Dependence of the lattice parameter a of ScS (rock salt) on share of S replaced by N

Calculations with PBE in Quantum ESPRESSO 7.5 are used to determine the share of S replaced by N at which ScS (rock salt) has a lattice parameter a of 3.30 Å, within 0.03 Å. Runs can be carried out at 0, 33.3, 66.7 and 100 %, and at no other settings.

At 0 %, the initial calculation yields 3.69 Å.
Because the opening run at the extreme end of the range already produced a value above the target, the search could move in one direction only. At 66.7 % the result was 3.29 Å.
This lies within the tolerance, and the search ends.
An interpolation between the calculated points places exactly 3.30 Å at about 65.0 %.